For SbSeI (Pnma), the question is which share of Se replaced by S gives a volume per atom of 30.644 Å³ within 0.090 Å³. Each run is a PBE+D3(BJ) calculation in VASP 6.6.1. Calculations are available only at 0, 25, 50, 75 and 100 %.

The first run, at 50 %, gives 29.813 Å³. Below target, direction unknown: a run at 25 % gives 30.259 Å³. A straight line through the last two runs reaches the target at about 3 %. The nearest available setting, 0 %, gives 30.702 Å³. This is within the tolerance of the target, and the search ends after three runs.